The task is to locate the strain along [100] under uniaxial stress for which the volume per atom of Ga2InAsP2 (Imm2) equals 23.891 Å³, with a tolerance of 0.030 Å³. All runs use PBE in CP2K 2026.2. Because the runs were restricted to -2.4, -1.2, 0, +1.2 and +2.4 %, intermediate settings are not considered here.

The search begins at 0 %, where the result is 23.750 Å³. It is known that stretching a crystal usually gives it more volume. With the current value too low, the search therefore continues at +1.2 %, where the result is 23.903 Å³. That value is acceptable, and the search is complete. By interpolation between the runs, the value of exactly 23.891 Å³ corresponds to about +1.11 %.